The question is which of 12 crystals that contain nickel has a maximum zone-centre phonon frequency without LO shift of 387.7 cm⁻¹, within 7.0 cm⁻¹. The maximum zone-centre phonon frequency without LO shift is calculated for one candidate at a time with PET-OMat-S in UPET.

Values of mean atomic mass, already available for each candidate, are as follows.

\begin{tabular}{lr}
\hline
candidate & mean atomic mass (u) \\
\hline
MnFeCoNi9 (P4mm) & 58 \\
Zr2InNiAu (Cmmm) & 111 \\
NiPt7Si8 (Pm) & 103 \\
TiNi4Mo (F-43m) & 63 \\
Ni2CuSn (Ama2) & 75 \\
ZrTi2NiSi4 (Pmm2) & 45 \\
CoNi9Pt2 (Cmmm) & 81 \\
ZrNiPt2Ge4 (Pm) & 104 \\
LaAl3Ni (I4mm) & 56 \\
Fe7Co5Ni2 (P2/m) & 57 \\
NbAl2Ni (I-4m2) & 51 \\
CoNiCu2 (Pmm2) & 61 \\
\hline
\end{tabular}

The choice of the next candidate is guided by earlier results for crystals that contain nickel, in which a higher mean atomic mass is mostly accompanied by a lower maximum zone-centre phonon frequency without LO shift.

The first candidate is ZrNiPt2Ge4, with a calculated maximum zone-centre phonon frequency without LO shift of 240.8 cm⁻¹. This is below the target, so a crystal with a lower mean atomic mass is taken next. The choice is LaAl3Ni, whose mean atomic mass is 56 u, and it gives 305.7 cm⁻¹. To bring the result up, a candidate with a lower mean atomic mass is needed. The next calculation is for ZrTi2NiSi4, with a mean atomic mass of 45 u, and gives 390.9 cm⁻¹. This crystal is therefore the one sought, and the search ends here.